# Finding the biaxial strain in the (0001) plane that gives W2Mo2Se7S (P3m1) the volume per atom we want

Which biaxial strain in the (0001) plane gives W2Mo2Se7S (P3m1) a volume per atom of 18.999 Å³, to within 0.040 Å³? We find out by calculating with PBE+D3(BJ) in VASP 6.6.1. The settings we can actually compute are -2.4, -1.6, -0.8 and 0 %, and that is the full list.

We begin with 0 %, which gives 19.473 Å³.

Right now we are too high. Here the physics helps: stretching a crystal usually gives it more volume. That points us to -1.6 %, which gives 18.975 Å³. That is within the tolerance, so we stop here after two runs.